We have 9 crystals that contain cadmium. We look for one with a formation energy of -0.4839 eV/atom, within 0.0500 eV/atom. Each candidate is calculated separately with PBE, using VASP 6.6.1. Start with what is known. Earlier calculations give the following mean nearest-neighbour distances for the candidates.

| candidate | structure | mean nearest-neighbour distance (Å) |
|---|---|---|
| MgCd2HgSe4 | Amm2 | 2.648 |
| CdFe | P6/mmm | 2.683 |
| Cd2HgSeS2 | P3m1 | 2.606 |
| MgCdF4 | Cmmm | 2.061 |
| Cd6Te3Se2S | C2 | 2.761 |
| CdPbCl4 | P4/mmm | 2.920 |
| Cd3CoAgPt3 | P4mm | 2.789 |
| CaCdSn2 | P4/mmm | 3.311 |
| Zn2CdSnO4 | P3m1 | 2.075 |

For crystals that contain cadmium, earlier results link the two properties: a larger mean nearest-neighbour distance mostly comes with a higher formation energy. This tells us which candidate to try.

Start with Zn2CdSnO4. Its formation energy is -1.1331 eV/atom. Too low. We move to a larger mean nearest-neighbour distance and choose Cd2HgSeS2 (2.606 Å). This gives -0.4524 eV/atom. This matches the target of -0.4839 eV/atom, so this crystal is the answer.